Calculations with VASP, using PBEsol, are employed to determine the strain along [010] under uniaxial stress at which the volume per atom of Ga5As3P2 (Imm2) equals 21.46 Å³ to within 0.02 Å³. Calculations are, however, available only at -2, -1, 0, +1 and +2 %, so the answer must be drawn from these settings alone.

The calculation at 0 % returns 21.59 Å³. −2 % is the setting taken next. The reasoning is straightforward: the value is at present too high, and stretching a crystal usually gives it more volume. At −2 % the calculation gives 21.35 Å³.

On a linear estimate, the target should be met at approximately −1.1 %. The closest setting on offer is −1 %, and there the result is 21.47 Å³. After three runs, the setting −1 % yields 21.47 Å³, which satisfies the target of 21.46 Å³.